### Searching crystals with the Heusler structure that contain antimony for a target lattice parameter a

Here 9 crystals with the Heusler structure that contain antimony are searched for a lattice parameter a of 8.35 Å, within 0.06 Å, with one candidate at a time calculated by PBE in GPAW 26.7.0. The following table gives the known mean atomic mass of each candidate.

```
candidate  mean atomic mass (u)
MnCo2Sb                   73.64
Ba2AgSb                  126.07
Li2CuSb                   49.80
MnNi2Sb                   73.52
InSn2Sb                  118.50
LiPd2Sb                   85.39
MnPd2Sb                   97.38
Li2BSb                    36.61
LiAg2Sb                   86.11
```

For crystals with the Heusler structure that contain antimony, earlier results indicate that the lattice parameter a is mostly larger where the mean atomic mass is higher. The search uses this as a guide. Calculated first, Li2CuSb gives 6.36 Å. The value falls short, so the choice falls on a higher mean atomic mass: InSn2Sb (118.50 u) yields 7.64 Å. Next, because the value is too low, comes Ba2AgSb, whose mean atomic mass of 126.07 u is higher. Its result is 8.37 Å. The crystal thus meets the target within the tolerance, and the search ended.